## Which crystal fits? A target formation energy among crystals that contain titanium

We search 12 crystals that contain titanium for a formation energy of −1.10 eV/atom, within 0.10 eV/atom. Each candidate needs its own calculation. These use PBEsol in VASP.

For each candidate, the volume per atom is already known from previous calculations. The table collects them.

| candidate | structure | volume per atom (Å³) |
|---|---|---|
| Ti2Nb2Co3Ru | Fmmm | 13.829 |
| Ti2NbMoO8 | C2/m | 10.868 |
| TiCl2 | fluorite | 19.106 |
| ZrTiO4 | I4_1/a | 10.630 |
| TiSi3O8 | P-43m | 8.235 |
| TiGe2O6 | C222 | 17.693 |
| Cs2TiInH6 | Fm-3m | 17.161 |
| TiNbGe4 | F222 | 15.684 |
| Ti3N | P6_322 | 13.463 |
| NaLaTiTaO6 | F-43m | 12.131 |
| ZrHf2TiN4 | I-4m2 | 11.036 |
| Hf2TiNbO8 | P1 | 10.743 |

We know something about crystals that contain titanium from earlier results. Their volume per atom and formation energy mostly rise together. So a candidate with a larger volume per atom likely has a higher formation energy.

1. We begin with TiNbGe4, which gives −0.47 eV/atom.
2. Too high. We move to a smaller volume per atom and choose Ti2Nb2Co3Ru (13.829 Å³). The result is −0.26 eV/atom.
3. The value for Ti2Nb2Co3Ru is further from the target than before. The volume per atom alone does not decide the outcome. We keep searching. We are above the target. Next is ZrHf2TiN4, with a smaller volume per atom of 11.036 Å³. Its result is −1.94 eV/atom.
4. Draw a straight line through the last two points. It meets the target at a volume per atom of about 12.432 Å³. We take NaLaTiTaO6, with 12.131 Å³, which gives −3.03 eV/atom.
5. The result for NaLaTiTaO6 moved away from the target. This goes against the rule of thumb. So the volume per atom is not all that counts. We continue the search. We are below the target. Next is Ti3N, with a larger volume per atom of 13.463 Å³. Its result is −1.09 eV/atom.

The tolerance is met. We have found the crystal we were looking for.